The aim is a crystal among 11 crystals of space group R3m whose minimum optical phonon frequency is 45.25 cm⁻¹, within 2.00 cm⁻¹. The minimum optical phonon frequency is obtained with PET-OMat-S+D3(BJ) in UPET for one candidate after another. The table lists the volume per atom of each candidate from earlier calculations.

```
candidate    volume per atom (Å³)
Cd2AsCl                      29.3
Cd2AsI                       33.0
BiSb3S6                      24.3
Al2Ga2BP5                    18.4
Ga2O3                        10.5
Zn3BeSeS3                    18.7
Ga3In2P5                     22.3
Ga4As3P                      22.2
Al4Sb3As                     27.5
ScSb3Te3Se3                  28.2
GaInBiAs                     30.3
```

Among crystals of space group R3m, a larger volume per atom has mostly gone with a lower minimum optical phonon frequency in earlier results. The search uses this to pick the next candidate.

ScSb3Te3Se3 comes first and gives a minimum optical phonon frequency of 22.41 cm⁻¹. Since the value is below the target, BiSb3S6 is chosen for its smaller volume per atom of 24.3 Å³. Its result is 21.28 cm⁻¹. With BiSb3S6, the result moves the wrong way despite the rule of thumb, so the volume per atom does not explain everything. The search proceeds. With the value too low, the next candidate is Zn3BeSeS3, with a smaller volume per atom (18.7 Å³). It yields 82.04 cm⁻¹. A straight line through the last two points suggests a volume per atom of about 22.1 Å³, so Ga4As3P, with 22.2 Å³, is next. It gives 46.28 cm⁻¹. The search ends with this crystal, which meets the target of 45.25 cm⁻¹ after four runs.